### Finding the strain along [100] under uniaxial stress that gives SiO2 (rutile) the wanted basal-plane lattice thermal conductivity at 300 K

Using PBEsol in Quantum ESPRESSO 7.5, we look for the strain along [100] under uniaxial stress at which SiO2 (rutile) reaches a basal-plane lattice thermal conductivity at 300 K of 63.0 W/(m K), allowing 0.6 W/(m K) either way. Runs can only be done at the following settings: -3, -2, -1 and 0 %.

Our first run is at -3 %, with a result of 74.6 W/(m K). The first run already used the setting at one end of the range, and the result came out too high. That leaves only the settings on one side, so the next run uses -1 %, which gives 67.5 W/(m K). From a straight line through the last two points, the target should be at roughly +0.3 %. At 0 %, the nearest setting, we get 62.8 W/(m K). This falls inside the tolerance, so the search is finished.